# Locating a required mean nearest-neighbour distance among crystals of four elements

The question is which of 12 crystals of four elements has a mean nearest-neighbour distance of 2.426 Å, within 0.040 Å. The mean nearest-neighbour distance is calculated for one candidate at a time with rev-vdW-DF2 in VASP. The candidates are listed below together with their mean atomic mass, which is known in advance.

```
candidate   structure  mean atomic mass (u)
ZnCd2SnO4        I4mm                    59
HfTiSe3S         C2/m                    83
TaWSe2S2        P-6m2                    98
ScAl3B2N6        P3m1                    19
WMoSn2Se8        Imm2                    96
NbCrSe2S2        P3m1                    61
Mg2CdCuO4        P4mm                    36
AlGa2B3N6          R3                    24
Cr2SeCl2O        Pmm2                    45
Ga3B3Sb2N4       P3m1                    45
Pb6Te3Se2S       Pmm2                   151
Ga2AgSbS5        P3m1                    59
```

For crystals of four elements, the mean nearest-neighbour distance is mostly larger where the mean atomic mass is higher, according to earlier results. This relation informs the selection.

1. For WMoSn2Se8, the first candidate, the result is 2.653 Å.
2. Because the result lies above the target, the choice falls on a crystal with a lower mean atomic mass, namely NbCrSe2S2 (61 u). The calculated value is 2.435 Å.

The result matches the target of 2.426 Å within the tolerance, so this crystal is the one sought, found after two runs.